For Na2AlBC2 (P-6m2), we seek the pressure that yields a mean nearest-neighbour distance of 2.105 Å to within 0.002 Å, by means of PET-MAD-S 1.6 calculations in UPET 0.3.1. The search is restricted to the discrete settings 0, 2, 4 and 6 GPa.

Starting at 0 GPa, we obtain 2.119 Å.

The result to date is too high. It is established that pressure usually brings the atoms closer together, so the search continues with 2 GPa, for which a value of 2.106 Å is obtained. This value meets the target within the tolerance, and no further calculations are required.